The target is a minimum direct gap of 4.246 eV (within 0.007 eV) for GaAlN2 (P-4m2). Calculations with G0W0@PBE in VASP 6.6.1 locate the required biaxial strain in the (001) plane. Crystal structures were relaxed beforehand with PBEsol. Runs are available at -1, -0.5, 0, +0.5 and +1 % and at no intermediate values.

A first calculation at 0 % returns 4.298 eV. Above target after one run, the search continues at +0.5 %, with a result of 4.275 eV. A straight line through the last two runs reaches the target near +1.13 %. The nearest available setting, +1 %, gives 4.246 eV. Since this matches the target of 4.246 eV within the tolerance, no further runs are needed.